**Selecting from crystals that contain gallium by band gap**

We have 10 crystals that contain gallium and want one with a band gap of 1.167 eV, give or take 0.050 eV. The band gap is calculated with AM05, using SIESTA, for one crystal at a time. Keep in mind that the structures were not relaxed with the same method: the relaxation was done with PBE.

The mean atomic mass of all candidates is known beforehand and is given in the table.

| candidate | structure | mean atomic mass (u) |
|---|---|---|
| Al2GaP3 | P3m1 | 36 |
| Hf4AlGa | I422 | 135 |
| Ga4AsP3 | Amm2 | 56 |
| Al2Ga2AsP3 | Amm2 | 45 |
| AlGaIn2N4 | Cm | 48 |
| AlGa4As5 | Cm | 68 |
| AlGaBSb3 | P3m1 | 79 |
| GaIn5Pt3 | I-4m2 | 137 |
| AlGa3In3Sb7 | R3m | 102 |
| AlGaAsN | R3m | 46 |

We can use what is known about crystals that contain gallium. In earlier results, those with a higher mean atomic mass mostly had a smaller band gap, and we choose the next candidate accordingly. Our first calculation is for AlGa4As5, with a result of 0.481 eV. That is too low, so we turn to a crystal with a lower mean atomic mass: Al2GaP3, with 36 u. It gives 1.522 eV. To bring the result down, we pick a crystal with a higher mean atomic mass, namely Ga4AsP3 at 56 u. The calculation gives 1.219 eV. After three runs, the search ends without a match. The results so far, together with the rule that guided the search, place the wanted crystal at a mean atomic mass between 56 u and 68 u, but none of the untried candidates falls in that range. The closest result was that of Ga4AsP3, at 1.219 eV.